Goal of this search: a minimum direct gap of 4.109 eV for KScO2 (R-3m), with a tolerance of 0.007 eV. The setting varied is biaxial strain in the (0001) plane. Calculations use PW91 in Quantum ESPRESSO 7.5. Each crystal structure was first relaxed with PBE, then used in these calculations. Each run must use one of the listed settings. These are -1.6, -0.8, 0, +0.8 and +1.6 %.

At +1.6 %, the first run gives 4.071 eV.

The first run used the setting at one end of the range. Its result was too low. Only settings on one side remain, so +0.8 % comes next. It gives 4.112 eV.

It meets the tolerance. In total the search took two runs.